Strain along [100] under uniaxial stress required for a target volume per atom in NbS2Cl2 (C2/m)

The question was at which strain along [100] under uniaxial stress the volume per atom of NbS2Cl2 (C2/m) reached 21.43 Å³, within 0.02 Å³. It was answered with r2SCAN+D3(BJ) calculations in VASP 6.6.1. Runs were available for -2.4, -1.6, -0.8 and 0 %, and only for these.

Starting at −0.8 %, the calculation returned 21.37 Å³.

The value so far was too low. Because stretching a crystal usually gives it more volume, the next run used 0 %, which gave 21.47 Å³. The closest result was 21.47 Å³, obtained with 0 %. No setting fell within the tolerance: the neighbouring settings −0.8 % and 0 % gave results on either side of 21.43 Å³, and a straight line between them reached it at about −0.32 %.